Calculations with PBEsol in VASP determine at which thickness of a film with (0001) faces the mean nearest-neighbour distance of Y2O3 (R-3c) comes to 2.172 Å within 0.002 Å. The available settings are limited to 7.5, 10, 12.5 and 14.9 Å.

At 14.9 Å, the first calculation yields 2.179 Å. Since the first run starts from the edge of the range and gives too high a value, the search can only move one way. The run with 10 Å follows and gives 2.157 Å. We narrow the range between 10 Å and 14.9 Å with a run at 12.5 Å, which yields 2.171 Å. This satisfies the tolerance, and the search concludes.